### Which of the crystals that contain strontium has the wanted minimum direct gap

This section searches 12 crystals that contain strontium for one with a minimum direct gap of 0.81 eV. A deviation of 0.10 eV is allowed. Each candidate is calculated separately with LDA in the unnamed code. We begin with known values. The following table gives the formation energy of each candidate from earlier calculations.

```json
[
  {"candidate": "SrSeS", "structure": "Cc", "formation energy (eV/atom)": -1.4659},
  {"candidate": "SrTiAl2O6", "structure": "I-42m", "formation energy (eV/atom)": -3.2184},
  {"candidate": "SrCaPb2O6", "structure": "I-42m", "formation energy (eV/atom)": -1.9761},
  {"candidate": "SrCaZr2O6", "structure": "P4/mmm", "formation energy (eV/atom)": -3.5204},
  {"candidate": "SrCaTi4Pb2O12", "structure": "I4/mmm", "formation energy (eV/atom)": -3.0632},
  {"candidate": "Sr2ZrHfO6", "structure": "P4/mmm", "formation energy (eV/atom)": -3.6261},
  {"candidate": "Sr2HfPbO6", "structure": "I4/m", "formation energy (eV/atom)": -2.8568},
  {"candidate": "BaSrTiSnO6", "structure": "Pmm2", "formation energy (eV/atom)": -3.0394},
  {"candidate": "SrCaHf2O6", "structure": "I-42m", "formation energy (eV/atom)": -3.6779},
  {"candidate": "SrCaSn2O6", "structure": "I-42m", "formation energy (eV/atom)": -2.5571},
  {"candidate": "Sr2ZrTiO6", "structure": "I4/m", "formation energy (eV/atom)": -3.5928},
  {"candidate": "SrAl2SnO6", "structure": "I-42m", "formation energy (eV/atom)": -2.8461}
]
```

Earlier results for crystals that contain strontium show a trend. Those with a higher formation energy mostly have a smaller minimum direct gap. We use this to guide the choice.

For the first run, I chose Sr2ZrHfO6. Its calculated minimum direct gap is 3.63 eV. This result is too high. So the next candidate should have a higher formation energy. I chose SrCaSn2O6, with a formation energy of −2.5571 eV/atom. It gives 2.38 eV. The last result is above the target. So I looked for a higher formation energy. SrSeS has a formation energy of −1.4659 eV/atom and gives 0.81 eV. The target of 0.81 eV is met within the tolerance. The search over crystals took three runs.